Using CHGNet 0.3.0 in the chgnet package, we look for the biaxial strain in its plane at which GaInS2 (single layer) reaches a film height of 5.046 Å, allowing 0.020 Å either way. Only a fixed set of settings is available for runs, namely -3, -1.5, 0, +1.5 and +3 %.

Our first run is at 0 %, with a result of 4.981 Å.

That falls short of the target. To see which way to go we need a second run, at +1.5 %, and it gives 4.898 Å.

Drawing a straight line through the last two results puts the target near -1.2 %. We run the closest setting, -1.5 %, and get 5.059 Å.

The target of 5.046 Å is met within the tolerance, and the search ends here.